For FeS2 (Pnnm), the goal is a volume per atom of 13.20 Å³ within 0.05 Å³, and the biaxial strain in the (001) plane that gives it is sought through r2SCAN calculations in GPAW 26.7.0. Only the settings -1.5, 0, +1.5 and +3 % were available for the runs.

The first run, at 0 %, gives 13.53 Å³.

So far the result is too high, and because stretching a crystal usually gives it more volume, the search moves to -1.5 %. There the calculation gives 13.22 Å³. Here the target of 13.20 Å³ is met within the tolerance, after two runs in total.